Search among films with (10-10) faces for a given maximum atomic spin moment

Among 12 films with (10-10) faces, we look for one with a maximum atomic spin moment of 1.90 μB, to within 0.08 μB. Candidates are calculated one after another with PBE in GPAW. Previous calculations provide the density of states near the Fermi level of all candidates. They are collected in the following table.

```
candidate         crystal structure                     film  DOS within 0.2 eV of the Fermi level (states/eV per atom)
FeBC(10-10)                  P6_3mc                    4.7 Å                                                       0.51
Co4Ru(10-10)                      –  11 Å, Ru at the surface                                                       1.16
ZnCo(10-10)               NiAs type                    6.8 Å                                                       0.89
MnSb(10-10)               NiAs type                   14.2 Å                                                       0.59
MnNiTe2(10-10)                P-3m1                    7.0 Å                                                       0.63
MnFeTe2(10-10)                P-3m1                    3.6 Å                                                       0.92
CrSe(10-10)               NiAs type                   13.1 Å                                                       0.46
Fe4Ni3Ru2(10-10)                  –  10 Å, Ru at the surface                                                       1.25
NiPt(10-10)                    R-3m                    3.9 Å                                                       1.77
Fe2Ni(10-10)                  P-3m1                    7.0 Å                                                       0.93
FeTe(10-10)               NiAs type                   14.3 Å                                                       1.07
NbMnAs2(10-10)                P-3m1                   12.4 Å                                                       0.72
```

Within films with (10-10) faces, earlier results show that candidates with a higher density of states near the Fermi level mostly have a smaller maximum atomic spin moment. The next candidate is chosen accordingly.

We start with MnSb(10-10). The result is 3.32 μB. Too high, so a higher density of states near the Fermi level is chosen: Co4Ru(10-10), at 1.16 states/eV per atom. Result: 1.77 μB. A straight line through the last two results puts the target at a density of states near the Fermi level of about 1.11 states/eV per atom. Of the remaining candidates, FeTe(10-10) comes nearest (1.07 states/eV per atom). It gives 2.33 μB. After three runs, the search stops here. The rule and the results so far place the density of states near the Fermi level of the wanted crystal between 1.07 states/eV per atom and 1.16 states/eV per atom. No untried candidate has a density of states near the Fermi level in that range. The closest value came from Co4Ru(10-10), with 1.77 μB.